## The search for a given density among crystals of space group Im-3m

Among 16 crystals of space group Im-3m, one with a density of 2.8 g/cm³ within 0.3 g/cm³ is sought. Candidates are calculated one after the other with PBE using VASP 6.6.1.

The mean atomic mass of each candidate is already known and is listed in the following table.

```
candidate  mean atomic mass (u)
Si4F                      26.27
Ta4N                     147.56
Zr4Ag                     94.55
Zn4F3                     45.50
GeP4                      39.31
PbH6                      30.46
AgRh4                    103.90
InTe4                    125.04
Al4Pt                     60.60
RuB4                      28.86
As4S                      66.35
TiGe4                     67.68
Pd4Pt                    124.15
Li5Ta3                    72.19
Zn3Se                     68.78
C4N                       12.41
```

Earlier results for crystals of space group Im-3m show that those with a higher mean atomic mass mostly also have a higher density. This tendency guides the choice of candidates here.

1. Starting with Li5Ta3, the calculated density is 7.8 g/cm³.
2. Since the result exceeds the target, the next candidate is chosen with a lower mean atomic mass. This is C4N, with a mean atomic mass of 12.41 u, and its calculation yields 2.8 g/cm³.

The deviation from the target lies within the tolerance. This crystal is accordingly the one sought, found after two runs.